# A search of crystals that contain zirconium for a chosen entropy at 298 K

Calculations with PBEsol in VASP are used, one candidate at a time, to find which of 16 crystals that contain zirconium reaches an entropy at 298 K of 23.5 J/(K·mol of atoms), allowing 0.9 J/(K·mol of atoms).

The following table gives, for each candidate, the volume per atom obtained in earlier calculations.

\begin{tabular}{lrr}
\hline
candidate & structure & volume per atom (Å³) \\
\hline
ZrPd2 & I4/mmm & 16.75 \\
ZrO2 & P4\_2/nmc & 11.10 \\
ZrNbC & R3m & 15.18 \\
ZrHfCo4Si4 & Cmmm & 13.06 \\
ZrHf3O8 & I-42m & 10.87 \\
Zr3HfC4 & Pm-3m & 12.61 \\
ZrP & rock salt & 17.94 \\
Zr2TiC3 & I4/mmm & 11.90 \\
Zr2HfC3 & I4/mmm & 12.56 \\
ZrNi & Cmcm & 16.16 \\
ZrOs2 & P6\_3/mmc & 16.48 \\
ZrHf2C3 & Immm & 12.38 \\
ZrMo2 & cubic Laves & 17.83 \\
Y3ZrB8 & P6/mmm & 11.36 \\
ZrSiS & P4/nmm & 16.60 \\
Zr2HfCN2 & I4/mmm & 11.96 \\
\hline
\end{tabular}

Among crystals that contain zirconium, a larger volume per atom has generally gone together with a higher entropy at 298 K in earlier results, which helps to decide which candidate to try.

1. The crystal ZrHf2C3 comes first, and its entropy at 298 K turns out to be 18.9 J/(K·mol of atoms).
2. To bring the result up, a crystal with a larger volume per atom is needed, and ZrHfCo4Si4, with a volume per atom of 13.06 Å³, gives 23.2 J/(K·mol of atoms).

This result lies within the tolerance, and the crystal is the one sought.